Using GPAW with PBE, we search for the strain along [100] under uniaxial stress at which the mean nearest-neighbour distance of Ga3Co (P4_2/mnm) equals 2.3661 Å within 0.0010 Å. The runs are restricted to -2, -1, 0, +1 and +2 %, and no other settings can be used.

We start at 0 %, which gives 2.3788 Å.

At this stage the value is too high. We know that stretching a crystal usually moves its atoms apart, so we move to −2 % and obtain 2.3657 Å.

This is within the tolerance, so the search stops here.